### Determination of the pressure that yields a target minimum direct gap in Sb2Te2S (Cm)

The question addressed here is at which pressure the minimum direct gap of Sb2Te2S (Cm) reaches 0.497 eV, within 0.020 eV. It is answered by r2SCAN calculations in VASP. All values refer to crystal structures that had been relaxed with r2SCAN+D3(BJ) in an earlier step. Calculations can be carried out only at 0, 1.5, 3 and 4.5 GPa.

At 0 GPa, the first calculation yields 0.685 eV.

The search began at an extreme of the available settings. The value obtained there was too high, which leaves only settings on one side. Of these, 1.5 GPa is taken next and gives 0.500 eV.

Since this is within the tolerance, the search terminates here, having required two runs.